# Strain along [001] under uniaxial stress required for a given minimum direct gap of MgCdW2O8 (P2)

This section determines the strain along [001] under uniaxial stress for which the minimum direct gap of MgCdW2O8 (P2) is 3.051 eV within 0.004 eV. All runs use PBE in VASP 6.6.1. Runs are available at 0, +1.2, +2.4 and +3.6 % and at no intermediate or further settings.

The first run, at 0 %, gives 3.135 eV. The first run used a setting at one end of the available range, and the result was too high. Only settings on one side are therefore left, and +1.2 % was run next. It gave 3.113 eV. A linear estimate based on the last two runs gives +4.6 %. This is rounded to the nearest available setting, +3.6 %, which gives 3.051 eV. Since this is close enough to 3.051 eV, the search is complete.

The runs described above are listed in the following table in order of execution.

```
strain (%)	minimum direct gap (eV)
0	3.135
1.2	3.113
3.6	3.051
```